# Determination of the biaxial strain in the (0001) plane that yields a target volume per atom in Zn3Cd2S5 (R3m)

For Zn3Cd2S5 (R3m), the biaxial strain in the (0001) plane is sought that yields a volume per atom of 22.581 Å³, with a tolerance of 0.040 Å³. Answers are obtained from Stillinger-Weber calculations carried out with LAMMPS. The set of settings at which runs were possible comprises 0, +1.2, +2.4 and +3.6 % and no others.

A first calculation is made at 0 %, giving 21.671 Å³. The value obtained so far is too low. Since stretching a crystal usually gives it more volume, the next run used +2.4 %, which gave 22.293 Å³. A linear estimate based on the last two runs places the target near +3.5 %. The closest available setting is +3.6 %, which yields 22.557 Å³. The value thus meets the target of 22.581 Å³ within the stated tolerance, and the search ends here after three runs.

The runs described above are listed below in the order in which they were carried out.

| strain (%) | volume per atom (Å³) |
|---|---|
| 0 | 21.671 |
| 2.4 | 22.293 |
| 3.6 | 22.557 |